**Which of the crystals that contain phosphorus has the wanted band gap?**

Out of 12 crystals that contain phosphorus, we wanted the one whose band gap is 0.343 eV, give or take 0.060 eV. Each candidate was calculated in turn with r2SCAN, using VASP. The structures were not relaxed with the same method. That step had been done with PBE beforehand. What we did know from the start is the mean atomic mass of each crystal:

```
candidate     structure  mean atomic mass (u)
Ga2In2Sb2AsP         P1                  89.8
CrFeBP           Pmn2_1                  37.4
AlGa2BP4             Pm                  37.6
In3SbP2          C222_1                  88.0
ZnInNiP            P3m1                  67.5
Cr2PCl            P-4m2                  42.6
FeP2               Pnnm                  39.3
MnFeP2O6             R3                  26.9
LaRu2P2          I4/mmm                  80.6
Ga2PN             P-4m2                  46.1
Bi4P             I4/mmm                 173.4
AlPO4              P2_1                  20.3
```

The choice is guided by earlier results for crystals that contain phosphorus: in those, a higher mean atomic mass mostly came with a smaller band gap. The search begins with AlGa2BP4. Its band gap is 0.979 eV. Too high, so the next choice is a crystal whose mean atomic mass is higher. That is Ga2PN, at 46.1 u, and it comes out at 0.000 eV. That is too low, so the next candidate should have a lower mean atomic mass: FeP2, with a mean atomic mass of 39.3 u. It gives 0.669 eV. This is more than the target, which points toward a higher mean atomic mass. Cr2PCl, with 42.6 u, gives 0.329 eV. That is close enough to 0.343 eV, so the search stops with this crystal.